The search covers 10 crystals of space group R3. The goal is a band gap of 4.9 eV, within 0.2 eV. Each candidate is calculated in turn with MS2 in VASP. The geometries come from an earlier relaxation with PBEsol. The candidates and their known mean atomic mass are as follows:

| candidate | mean atomic mass (u) |
|---|---|
| Li2TaNbO6 | 38.37 |
| Ta3V3GaGe | 104.75 |
| Sc2AlBiO6 | 42.19 |
| Sc2AlGaO6 | 28.26 |
| AlGaIn2O6 | 42.23 |
| Sc2GaInO6 | 37.04 |
| ScAlGaInSe6 | 73.03 |
| ScAlGa2O6 | 30.74 |
| Zr3Hf3C2N2 | 86.12 |
| Os4Si3Ge | 114.73 |

Earlier results for crystals of space group R3 show that a higher mean atomic mass mostly goes with a smaller band gap. This guides the choice among the candidates. The first calculation, for Ta3V3GaGe, gives 0.0 eV. That is too low. The next candidate has a lower mean atomic mass. It is Sc2AlGaO6, at 28.26 u, and it gives 4.9 eV. Its value meets the target of 4.9 eV. This is the crystal that was looked for.